The question here is at which biaxial strain in the (001) plane the mean nearest-neighbour distance of FeB (Pnma) reaches 1.946 Å, within 0.001 Å. I answered it with MACE-MPA-0 calculations in MACE 0.3.16. Results can be computed for -1.5, -1, -0.5 and 0 %, but not for any other setting.

The search begins at 0 %. Here the result is 1.953 Å. So far the result is too high. Since stretching a crystal usually moves its atoms apart, the next setting should be -0.5 %. The run with -0.5 % gives 1.946 Å. This result is within the tolerance of the target. The search ends here.